# LiInO (P4/mmm): adjusting the pressure to obtain a set lattice parameter a

Using PBEsol in Quantum ESPRESSO, we searched for the pressure at which the lattice parameter a of LiInO (P4/mmm) came to 2.8791 Å, within 0.0060 Å. We were able to run the calculations at 0, 2.5, 5, 7.5 and 10 GPa and at no other settings.

The search began at 0 GPa, with a result of 2.9817 Å. At this point the value was too high. From physics, pressure usually shortens the lattice parameters. Following this, 2.5 GPa was run next and gave 2.9420 Å. A straight line through the last two runs reached the target at about 6.5 GPa. The nearest available setting was 7.5 GPa, which gave 2.8809 Å. At 7.5 GPa the value was 2.8809 Å, which met the target. The search took three runs.